How the biaxial strain in the (001) plane can be chosen to give IrMoO5 (Amm2) a set mean nearest-neighbour distance

Using MACE-MPA-0 in MACE 0.3.16, we search for the biaxial strain in the (001) plane at which the mean nearest-neighbour distance of IrMoO5 (Amm2) equals 1.934 Å to within 0.002 Å. We should keep in mind that runs are possible only at 0, +1.2, +2.4 and +3.6 %.

At 0 %, the first calculation gives a value of 1.911 Å.
So far the result is too low. Physics tells us that stretching a crystal usually moves its atoms apart, and following that hint we move to +1.2 %, where the value comes out at 1.923 Å.
Fitting a straight line to the last two points, we expect the target at about +2.3 %, so the next run is at +2.4 %, the nearest available setting. It yields 1.935 Å.
Since this is within the tolerance of the target, the search ends at this point.